To find which of 13 crystals of three elements reaches an effective hole mass of 5.919 mₑ, to within 0.070 mₑ, the candidates go through r2SCAN calculations in VASP one at a time. All geometries had first been relaxed with PBEsol, a different method from the one used here. The following table lists the band gap of the candidates, known from earlier calculations.

\begin{tabular}{lrr}
\hline
candidate & structure & band gap (eV) \\
\hline
BaSrO4 & Pmn2\_1 & 2.9 \\
LiNbO2 & P6\_3/mmc & 1.8 \\
RbKSe3 & Cm & 0.9 \\
SiSn3O8 & Immm & 2.1 \\
NaO3F & P2\_13 & 3.3 \\
AlGa4P5 & R3m & 1.9 \\
NbInO4 & Cmmm & 2.5 \\
MnCN2 & P-6m2 & 1.2 \\
Si3SnC4 & Cm & 2.3 \\
ZnCO3 & R-3c & 4.4 \\
Sr3SO2 & P-3m1 & 2.6 \\
Li3AsO4 & I4/mmm & 1.9 \\
PbTiO3 & P4mm & 2.0 \\
\hline
\end{tabular}

Earlier results for crystals of three elements show that those with a larger band gap mostly have a larger effective hole mass. This guides the choice of the next candidate.

The first candidate is SiSn3O8, with an effective hole mass of 1.408 mₑ. The value falls short, which calls for a larger band gap. Next comes NaO3F, with 3.3 eV, and it yields 5.948 mₑ. That matches the target of 5.919 mₑ within the tolerance, so the search ends with this crystal.